### Finding a crystal with a set elastic constant C13 among crystals that contain titanium

Among 9 crystals that contain titanium, we look for one with an elastic constant C13 of 111 GPa, within 4 GPa. The elastic constant C13 is calculated with optB88-vdW in CP2K for one candidate after another.

For each candidate, the table lists the volume per atom from earlier calculations.

| candidate | volume per atom (Å³) |
|---|---|
| Ti3Se5S (P3m1) | 21.956 |
| ZrTiS4 (P-3m1) | 21.116 |
| Ba2TiO4 (I4/mmm) | 15.751 |
| TiTaC2 (P4/mmm) | 10.713 |
| BaTiS3 (P3m1) | 24.156 |
| HfTiC2 (P4/mmm) | 11.456 |
| HfTiS4 (P-3m1) | 20.840 |
| HfTiCN (P4/mmm) | 10.961 |
| TiSe2 (CdI2 type) | 22.454 |

Earlier results for crystals that contain titanium show that those with a larger volume per atom mostly have a lower elastic constant C13. We use this to guide the choice.

Our first candidate, Ti3Se5S, has an elastic constant C13 of 14 GPa.

The value lies below the target. Moving to a smaller volume per atom, we calculate TiTaC2, whose volume per atom is 10.713 Å³, and get 125 GPa.

By a straight-line estimate, we want a volume per atom of about 12.131 Å³. The remaining candidate closest to this is HfTiC2, at 11.456 Å³, and it gives 105 GPa.

Since we are below the target, we choose a crystal with a smaller volume per atom. HfTiCN, at 10.961 Å³, gives 114 GPa.

This is the crystal we were looking for, and the search ends here after four runs.